This memo covers a search through 8 crystals of space group P3m1 that contain nitrogen for a formation energy of -1.3655 eV/atom, with a tolerance of 0.0300 eV/atom. I run AM05 calculations in SIESTA 5.4.2 on one candidate at a time. The table below lists the mean nearest-neighbour distance of each candidate from earlier calculations.

| candidate | mean nearest-neighbour distance (Å) |
|---|---|
| YScInN3 | 2.3127 |
| AlMoN2 | 1.9070 |
| Ta3NbN2 | 2.1543 |
| ZnSiN2 | 1.7830 |
| InAlN2 | 1.9827 |
| GaBN2 | 1.6587 |
| ZrTiNbN3 | 2.1730 |
| MgGeN2 | 1.8918 |

Earlier results for crystals of space group P3m1 that contain nitrogen show that those with a larger mean nearest-neighbour distance mostly have a lower formation energy. This relation guides the choice among the candidates.

Starting with GaBN2, I obtain a formation energy of -0.6948 eV/atom. Above the target, so next comes InAlN2, whose mean nearest-neighbour distance is larger at 1.9827 Å. It gives -0.6750 eV/atom. Contrary to the rule, InAlN2 ends up further from the target. Mean nearest-neighbour distance does not decide everything, and the search goes on. Since the result is above the target, I picked a crystal with a larger mean nearest-neighbour distance: YScInN3, at 2.3127 Å. It gives -1.3579 eV/atom. The answer is YScInN3, at -1.3579 eV/atom, found in three runs.